### Searching among crystals that contain oxygen for a chosen volume per atom

Which of 8 crystals that contain oxygen has a volume per atom of 6.69 Å³, within 0.10 Å³? Calculations with LDA in VASP 6.6.1, one candidate at a time, can find out.

The table below lists the mean atomic mass of each candidate, known beforehand.

| candidate | structure | mean atomic mass (u) |
|---|---|---|
| Ba2ZrTiO6 | P4mm | 50.97 |
| LaCuO2 | R-3m | 58.61 |
| Zr2HfTiO8 | Pmm2 | 44.73 |
| SrCaSn2O6 | Imm2 | 46.11 |
| La2ScAlO6 | P-6m2 | 44.58 |
| La2CuO4 | I4/mmm | 57.91 |
| Mg3Zn5O8 | Pm | 32.99 |
| FeHO2 | Pmn2_1 | 22.21 |

Previous results offer a hint for crystals that contain oxygen: where the mean atomic mass is higher, the volume per atom is mostly larger too. The first candidate is La2ScAlO6, and its volume per atom comes out as 13.77 Å³. Above the target, then. Next in line is FeHO2, chosen for its lower mean atomic mass of 22.21 u, and it gives 6.64 Å³. That meets the target: FeHO2 gives 6.64 Å³, after two runs in all.